**Crystals that contain boron: crystal with a given formation energy**

Of 10 crystals that contain boron, one with a formation energy of -0.7249 eV/atom, within 0.0700 eV/atom, is sought. Each candidate is calculated in turn with rev-vdW-DF2 in Quantum ESPRESSO. Values of volume per atom from earlier calculations are as follows.

| candidate | structure | volume per atom (Å³) |
|---|---|---|
| InB5As6 | Amm2 | 20.052 |
| BSbAs2 | P-3m1 | 19.672 |
| AlB5As6 | Amm2 | 19.660 |
| AlB5P6 | Amm2 | 17.156 |
| AlB5N6 | Amm2 | 9.893 |
| Ga3B3Sb2N4 | P3m1 | 14.834 |
| ScB3N4 | C2/m | 8.726 |
| B7SbN8 | Amm2 | 10.182 |
| Al2B2AsN3 | P-6m2 | 15.846 |
| ScAlB2N4 | P3m1 | 8.673 |

Trend for crystals that contain boron from earlier results: larger volume per atom, mostly higher formation energy. The candidates are chosen accordingly.

The first candidate is InB5As6. Its formation energy: 0.5945 eV/atom.

Too high, so a crystal with a smaller volume per atom is next: B7SbN8, with volume per atom 10.182 Å³. It gives -0.6779 eV/atom.

The result matches the target -0.7249 eV/atom, so this is the crystal looked for. The search stops after two runs.